For ZrAs (rock salt), the biaxial strain in the (001) plane giving a volume per atom of 20.086 Å³ within 0.030 Å³ is located with PET-OMAD-S calculations in UPET. Calculations can be carried out only at 0, +0.5, +1 and +1.5 %.

The calculation at +1.5 % yields 20.247 Å³. It is known that stretching a crystal usually gives it more volume. With the current value too high, +0.5 % was therefore chosen next, and 19.896 Å³ was obtained. The linear estimate based on the last two runs is +1.04 %. Taking the nearest available setting, +1 %, yields 20.070 Å³. With this, 20.086 Å³ is matched within the tolerance after three runs, and the search is closed.